Choice of share of Bi replaced by Se for a target lattice parameter c of GaInBi2 (R3m)

We search for the share of Bi replaced by Se that brings the lattice parameter c of GaInBi2 (R3m) to 21.542 Å, within 0.040 Å, using LDA calculations in VASP. The available settings are limited to 0, 7.14, 12.5 and 25 %.

At 0 %, the first run yields 22.456 Å. With the value of the first run too high at the extreme setting, the search can proceed in one direction only. It continues with 12.5 %, giving 22.196 Å. The direction was right, the step too short. A run further on, at 25 %, gives 21.560 Å. This satisfies the target within tolerance, and the search ends.